Using revPBE+D3(BJ) in PySCF, we calculate the band gap of 10 crystals of two elements one by one until one reaches 2.3 eV within 0.2 eV. We take the crystal structures as relaxed with PBEsol and do not relax them again. For every candidate, we know the mean atomic mass in advance, as the table shows.

\begin{tabular}{lrr}
\hline
candidate & structure & mean atomic mass (u) \\
\hline
TeSe5 & P1 & 87.08 \\
Rb2Se & antifluorite & 83.30 \\
AlAs & zinc blende & 50.95 \\
CdTe & zinc blende & 120.00 \\
KBr & rock salt & 59.50 \\
GaN & wurtzite & 41.87 \\
KCl & rock salt & 37.27 \\
AlN & wurtzite & 20.49 \\
Cs2Se & antifluorite & 114.93 \\
BN & wurtzite & 12.41 \\
\hline
\end{tabular}

The choice follows a trend in earlier results for crystals of two elements: a higher mean atomic mass usually comes with a smaller band gap.

We begin with KCl, which gives 5.5 eV.

Too high. The next candidate, TeSe5, has a higher mean atomic mass (87.08 u) and yields 0.3 eV.

A linear estimate from the last two results suggests a mean atomic mass of about 67.92 u. Among those left, KBr is closest with 59.50 u. Its result is 4.8 eV.

From a linear estimate, the target lies at a mean atomic mass of about 74.82 u. Among the candidates left, Rb2Se is closest with 83.30 u, giving 2.2 eV.

With this result the search finds its crystal and stops after four runs.